We look for the strain along [001] under uniaxial stress that brings the volume per atom of HfTiNb2O8 (Cmm2) to 12.14 Å³. A deviation of 0.01 Å³ is allowed. The method is MACE-MPA-0, in MACE 0.3.16. The choice of setting is limited to -3, -1.5, 0, +1.5 and +3 %.

First run: 0 %. Result: 12.06 Å³. The result is too low. Recall that stretching a crystal usually gives it more volume. We therefore try +1.5 % and get 12.10 Å³.

A straight line through the last two runs reaches the target at about +3.0 %. The nearest available setting is +3 %. It gives 12.14 Å³. This meets the target 12.14 Å³. No further runs are needed.